The aim here is to find the share of Ag replaced by In for which Ag2O3 (Fdd2) has a lattice parameter c of 3.618 Å, within 0.050 Å, using PET-OMat-S calculations in UPET. Runs are limited to 0, 8.33, 12.5 and 25 %, and no intermediate settings are available.

The first run, at 8.33 %, gives 3.792 Å. Because this is above the target and one run cannot show the trend, a second run at 0 % is needed. It yields 3.815 Å. Reversing direction after a step that went the wrong way, we run at 12.5 % and find 3.789 Å. This step went the right way without reaching the target. Continuing in the same direction to 25 % gives 3.523 Å. Between the neighbouring settings 12.5 % and 25 % the result passes the target of 3.618 Å, but neither of them falls within the tolerance. Of the two, 25 % comes closest, with 3.523 Å. Interpolating linearly, the target would be reached at about 20.5 %.